## SnS2 (CdI2 type): search over pressure for a target mean nearest-neighbour distance

Calculations with PBE+D3(BJ) in Quantum ESPRESSO 7.5 were used to find the pressure that brought the mean nearest-neighbour distance of SnS2 (CdI2 type) to 2.573 Å, within 0.001 Å. Runs were possible only at 0, 0.5, 1 and 1.5 GPa.

The first run, at 0.5 GPa, gave 2.579 Å. The value so far was too high. Since pressure usually brings the atoms closer together, the next run used 1.5 GPa, on the side this pointed to, and gave 2.573 Å. The result lay within the tolerance, so the search stopped there.